For GeO2 (P3_221), we look for the pressure giving a lattice parameter a of 4.967 Å, accepting results within 0.010 Å. The calculations use PET-OMat-S in UPET 0.3.1. Calculations can be carried out only at 0, 1.5, 3 and 4.5 GPa, so any answer is restricted to these settings.

Starting at 4.5 GPa gives a value of 4.865 Å. Because pressure usually shortens the lattice parameters and the current value is too low, the workflow selects 3 GPa as the next setting. It returns 4.935 Å.

The last step went the right way but not far enough, so the next run is at 1.5 GPa. It gives 5.009 Å. As the neighbouring settings 1.5 GPa and 3 GPa bracket 4.967 Å but both miss the tolerance, the search closes without a result. The nearest value is 4.935 Å, obtained at 3 GPa, and a straight line between the two results meets the target at approximately 2.4 GPa.